Problem: at which thickness of a film with (001) faces does the density of states near the Fermi level of FeCo2 (I4/mmm) reach 1.057 states/eV per atom, within 0.010 states/eV per atom? Calculations with PBEsol in VASP 6.6.1 answer this. Only the following settings are available for calculation: 5.3, 10.6, 15.9 and 21.3 Å.

The first run, at 15.9 Å, gives 1.137 states/eV per atom. Since the value exceeds the target and one run gives no direction, the next run is at 5.3 Å. The result is 1.296 states/eV per atom. The value moved away from the target. Turning to the other side, to 21.3 Å, gives 1.062 states/eV per atom. The tolerance is met, so no further run is needed.

The following table gives all runs in chronological order.

| thickness (Å) | DOS within 0.2 eV of the Fermi level (states/eV per atom) |
|---|---|
| 15.9 | 1.137 |
| 5.3 | 1.296 |
| 21.3 | 1.062 |